### Which of the crystals with the rock-salt structure has the wanted mean nearest-neighbour distance

We seek, among 9 crystals with the rock-salt structure, a crystal with a mean nearest-neighbour distance of 2.390 Å. A deviation of 0.030 Å is accepted. Each candidate is calculated separately with PBE+D2, using Quantum ESPRESSO 7.5. Below, the candidates appear with their known mean atomic mass.

```
candidate  mean atomic mass (u)
NaCl                         29
ZrN                          53
MgO                          20
NiS                          45
CdS                          72
AlN                          20
MoN                          55
TiN                          31
CuI                          95
```

Earlier results suggest a rule that holds for crystals with the rock-salt structure. Where the mean atomic mass is higher, the mean nearest-neighbour distance is mostly larger as well. We follow this rule in choosing candidates. First, CuI is calculated. Its mean nearest-neighbour distance is 2.816 Å. Too high. We move to a lower mean atomic mass and select MoN, with 55 u. There the value is 2.161 Å. The last two results define a straight line. It reaches the target at a mean atomic mass of about 69 u. Among those left, CdS is closest, at 72 u, and gives 2.692 Å. This search closes without a result after three runs. Its guiding rule and the values found so far point to a mean atomic mass above 55 u and below 72 u. No candidate left untried lies in that window. The best approach was 2.161 Å, for MoN.